For C (diamond), we look for the strain along [110] under uniaxial stress that gives a minimum direct gap of 6.65 eV (within 0.04 eV). Calculations with HSE06 in Quantum ESPRESSO 7.5 will tell us. A note on structures. These were relaxed with r2SCAN before the calculations here. The available settings are -2.4, -1.6, -0.8 and 0 %. No values in between can be computed here.

The first run is at 0 %. It gives 7.03 eV. We started at the extreme setting. The value was too high. So we can only move in one direction, and -1.6 % comes next. It gives 6.71 eV. That step helped, but not enough. We take the next one in the same direction, to -2.4 %. It returns 6.53 eV. No setting reaches the target. The target of 6.65 eV lies between the results for -2.4 % and -1.6 %, which are neighbours, but neither is within the tolerance. The closest is -1.6 %, with 6.71 eV. A straight line between the two results reaches the target at about -1.87 %.